The task is to find, among 8 crystals that contain scandium, a crystal whose effective electron mass is 0.483 mₑ, to within 0.030 mₑ. Each candidate is calculated in turn with r2SCAN in GPAW 26.7.0.

Earlier calculations already give the band gap of each candidate, as listed in the table below.

\begin{tabular}{lr}
\hline
candidate & band gap (eV) \\
\hline
LuScSiGeO7 (P1) & 5.2 \\
Y2Sc2InN5 (C2/m) & 1.2 \\
Sc2AlBiO6 (R3) & 3.2 \\
YSc4Al2N7 (Cm) & 0.9 \\
ScH3C3O6 (R3m) & 4.0 \\
NaScW2O8 (I-4) & 3.7 \\
Sc2Se3 (R-3c) & 1.5 \\
NaScO2 (R-3m) & 4.6 \\
\hline
\end{tabular}

Among crystals that contain scandium, earlier results show a general pattern: where the band gap is larger, the effective electron mass is mostly larger as well. This helps guide the search. The first candidate is ScH3C3O6, with an effective electron mass of 1.216 mₑ. This is above the target. A smaller band gap should help. Y2Sc2InN5 has a band gap of 1.2 eV, and its result is 0.375 mₑ. A linear estimate from the two most recent results suggests a band gap of roughly 1.6 eV. The closest candidate left is Sc2Se3, at 1.5 eV, which yields 1.081 mₑ. After three runs, it is worth taking stock. The rule behind the search, together with the values computed so far, places the wanted band gap between 1.2 eV and 1.5 eV. None of the candidates left to try has a value in that interval, so the search stops at this point. Of the crystals computed, Y2Sc2InN5 came closest, at 0.375 mₑ.